Target shear modulus 22.29 GPa, tolerance 1.00 GPa, among 10 crystals with the half-Heusler structure. Calculations one candidate at a time, SevenNet-0 in SevenNet 0.13.0. Mean nearest-neighbour distance of each candidate, from earlier calculations:

```
candidate	mean nearest-neighbour distance (Å)
TiNiSb	2.58
TiPtGe	2.59
AlInAu	2.77
CaMgGe	2.94
VNiSi	2.37
AlGaAu	2.65
ErHgSn	2.98
TiNiSn	2.58
AlCoNi	2.37
CoSiGe	2.38
```

The choice of candidate relies on earlier results for crystals with the half-Heusler structure, in which a larger mean nearest-neighbour distance mostly came with a lower shear modulus. First run on ErHgSn: 4.69 GPa. A smaller mean nearest-neighbour distance should raise the result. Candidate AlGaAu (2.65 Å) gives 9.96 GPa. Since the value is below the target, VNiSi follows, with its smaller mean nearest-neighbour distance of 2.37 Å. It gives 39.43 GPa. Since the value is above the target, TiPtGe follows, with its larger mean nearest-neighbour distance of 2.59 Å. It gives 21.70 GPa. The target was 22.29 GPa, and this crystal meets it. Search stopped after four runs.